Search among single layers that contain selenium for a given electron affinity

The 12 candidates are single layers that contain selenium, and the aim is an electron affinity of 5.307 eV within 0.070 eV. Calculations use PBEsol in SIESTA, one candidate per run. The candidates and their band gap, taken from earlier calculations:

| candidate | band gap (eV) |
|---|---|
| Al3GaTe2SeS | 1.764 |
| Zr4TeSeS6 | 0.252 |
| ZrHfSe4 | 0.414 |
| Ga4Te2SeS | 1.531 |
| Hf2SnSe3S3 | 0.405 |
| HfSn2Se6 | 0.239 |
| Al4Te2SeS | 1.731 |
| Hf2TiSe6 | 0.000 |
| Bi2Se3 | 0.914 |
| Mo3Te2Se4 | 1.445 |
| Y2TeSe2 | 1.045 |
| Ge2TeSe | 0.873 |

The choice was guided by earlier results for single layers that contain selenium: where the band gap is larger, the electron affinity is mostly smaller. For ZrHfSe4, taken first, the electron affinity is 5.165 eV. Since the last value falls short of the target, a candidate with a smaller band gap is chosen. Zr4TeSeS6 (0.252 eV) gives 5.246 eV. With 5.246 eV, Zr4TeSeS6 meets the target. This took two runs.